### Which biaxial strain in the (0001) plane gives MgZnTe2 (P3m1) the strain normal to the plane we want

We want the biaxial strain in the (0001) plane at which MgZnTe2 (P3m1) has a strain normal to the plane of 0.78 %, give or take 0.20 %. I used PBEsol in VASP to find it. At the moment the only settings I can compute are -2.4, -1.2, +1.2 and +2.4 %.

Starting at +2.4 %, I got -1.63 %. The current value is too low. The relevant fact here is that a crystal that is stretched in a plane usually gets thinner across it. Following it, the next setting is -1.2 %. That run gives 0.81 %. That is within the tolerance, so the search stops here.